For Mg3Zn3Se5S (Cm), we look for the biaxial strain in the (001) plane that gives a mean nearest-neighbour distance of 2.476 Å within 0.001 Å. Each run is a calculation with r2SCAN in VASP. Calculations can be carried out only at the following settings: 0, +0.75, +1.5 and +2.25 %.

At 0 %, the calculation yields 2.452 Å. Because the current value is too low and stretching a crystal usually moves its atoms apart, the setting is moved accordingly. The run at +0.75 % gives 2.460 Å. From the last two runs, a linear estimate gives about +2.25 %. The next run is made at +2.25 %, the setting closest to it, with the result 2.476 Å. With this value the target of 2.476 Å is met within the tolerance, and the search is finished.